Which of 11 lanthanum-doped crystals reaches a change in volume per atom of 5.19 %, within 0.20 %? To answer this, the change in volume per atom is calculated with r2SCAN in the unnamed plane-wave code, one candidate after another.

Previous calculations supply the distance to the site's neighbours of all candidates considered here, which are listed in the following table.

| candidate | crystal structure | defect | mean distance to neighbours (Å) |
|---|---|---|---|
| Sr2NiTeO6 | I4/m | La-doped, cell of 50 atoms | 2.62 |
| SrCu2O3 | Pmmn | La-doped, cell of 48 atoms | 2.56 |
| ZrO2 | rutile | La-doped, cell of 24 atoms | 2.35 |
| HfNb3O6 | R-3 | La-doped, cell of 40 atoms | 2.34 |
| BaTe2O6 | Cmcm | La-doped, cell of 36 atoms | 2.82 |
| ThTc2Si2 | I4/mmm | La-doped, +1.6% biaxial strain in the (001) plane, cell of 25 atoms | 3.32 |
| MgZnO2 | Cm | La-doped, cell of 32 atoms | 2.26 |
| Ba2SiTe4 | P2_1/m | La-doped, cell of 28 atoms | 3.39 |
| ThSc3As4 | Pm-3m | La-doped, cell of 32 atoms | 2.86 |
| Y2O3 | P-3m1 | La-doped, cell of 45 atoms | 2.48 |
| YSi2 | I4_1/amd | La-doped, cell of 30 atoms | 3.14 |

The choice of candidates is guided by earlier results for lanthanum-doped crystals, in which the change in volume per atom is mostly smaller where the distance to the site's neighbours is larger.

The search opens with La-doped ZrO2, for which the change in volume per atom comes to 4.61 %. With the value too low, the next choice is La-doped MgZnO2, which has a smaller distance to the site's neighbours of 2.26 Å and gives 5.19 %. It follows that this is the crystal being looked for, found after two runs.